The question is at which biaxial strain in the (001) plane the volume per atom of ZrO2 (Pca2_1) reaches 11.46 Å³, within 0.02 Å³. Calculations with r2SCAN in the unnamed plane-wave code are used to answer it. Only the settings -1, -0.5, 0, +0.5 and +1 % were available for the calculations.

Starting at 0 %, the calculation yielded 11.39 Å³.

Since the value so far is too low and stretching a crystal usually gives it more volume, the search continued with +1 %. This run gave 11.55 Å³.

A straight line through the last two runs reaches the target at about +0.44 %. The nearest available setting, +0.5 %, gave 11.47 Å³.

This result falls within the accepted tolerance around the target of 11.46 Å³. No further setting was tested.